The goal is a mean nearest-neighbour distance of 2.101 Å, within 0.020 Å. There are 8 crystals that contain zinc to choose from, and each is calculated with r2SCAN in VASP 6.6.1 only when needed.

Each candidate's mean atomic mass is given below. It does not need to be calculated:

| candidate | mean atomic mass (u) |
|---|---|
| Zn2SO (P-4m2) | 45 |
| LaZn (CsCl type) | 102 |
| Zn6P3IBr2 (P31m) | 64 |
| Zn3Te2Se (P3m1) | 88 |
| MgZn3O4 (Pmmm) | 36 |
| ZnAgRe2 (P4/mmm) | 136 |
| Ba2ZnN2 (I4/mmm) | 74 |
| Zn3Ni (Cu3Au type) | 64 |

To pick the next candidate, we use a trend seen in earlier results for crystals that contain zinc: a higher mean atomic mass mostly comes with a larger mean nearest-neighbour distance.

As a first candidate, Zn3Te2Se gives 2.548 Å. With the value above the target, Zn6P3IBr2 is chosen for its lower mean atomic mass of 64 u. It yields 2.375 Å. The result is too high, so the search moves to a lower mean atomic mass. For Zn2SO, with 45 u, the value is 2.097 Å. Here the search ends, since this is the crystal we wanted.